Calculations with PET-MAD-S 1.6 in UPET 0.3.1 are used to find the biaxial strain in its plane at which Sb2Te2Se (single layer) attains a mean nearest-neighbour distance of 2.949 Å, to within 0.001 Å. Calculations are available only at the settings -0.8, 0, +0.8 and +1.6 %.

Starting at 0 %, the calculation returns 2.957 Å.

The value obtained so far is too high. Since stretching a crystal usually moves its atoms apart, the next run uses -0.8 %, which gives 2.949 Å.

The target of 2.949 Å is thereby met within the tolerance, and the search ends after two runs.